HfSi5N8 (I-4): vary biaxial strain in the (001) plane until the mean nearest-neighbour distance is 1.7572 Å (tolerance 0.0008 Å). Calculated with HSE06 using VASP. Runs are available only at 0, +1, +2 and +3 %.

Run 1, at +1 %: 1.7547 Å. The result is too low, and stretching a crystal usually moves its atoms apart. That points to +3 %, which was run next and gives 1.7629 Å. Estimate by straight line: +1.6 %. Next run at +2 %: 1.7586 Å. Result: no setting qualifies. Closest is +2 % with 1.7586 Å. The target of 1.7572 Å lies between the values for +1 % and +2 %, two neighbouring settings, and interpolating linearly between them places it at about +1.6 %.